LDA calculations in CP2K locate the strain along [001] under uniaxial stress that gives Si4Ge5Sn (I-4) a minimum direct gap of 1.28 eV, within 0.01 eV. The available runs cover -1.6, -0.8, 0, +0.8 and +1.6 % and no settings in between.

We start at 0 % and obtain 1.22 eV.

That is too low, and one run does not show which way to go, so the second run uses -1.6 %. It gives 1.36 eV.

From the last two runs, a linear estimate gives about -0.69 %. The closest setting is -0.8 %, and it gives 1.29 eV.

That result meets the tolerance, and the search ends after three runs.